**Worked example: the share of Ga replaced by Gd at which Ga2O3 (R-3c) reaches a given lattice parameter a**

We wish to know the share of Ga replaced by Gd at which the lattice parameter a of Ga2O3 (R-3c) comes to 5.72 Å, give or take 0.04 Å. Calculations with MACE-MPA-0, carried out in MACE, will settle the question. It should be borne in mind that the computations are limited to 0, 25, 50, 75 and 100 %.

Starting at 50 %, the result is 5.50 Å. The result falls short of the target, and one run gives no sense of direction, so the next trial is at 25 %. It returns 5.26 Å. A linear estimate from the last two runs puts the target at roughly 73 %. The nearest setting we can use is 75 %, and there the result is 5.70 Å. We are within the tolerance, so the search is complete.

Below, the runs just described are set out in the order in which they were carried out.

\begin{tabular}{lr}
\hline
share replaced (\%) & a (Å) \\
\hline
50 & 5.50 \\
25 & 5.26 \\
75 & 5.70 \\
\hline
\end{tabular}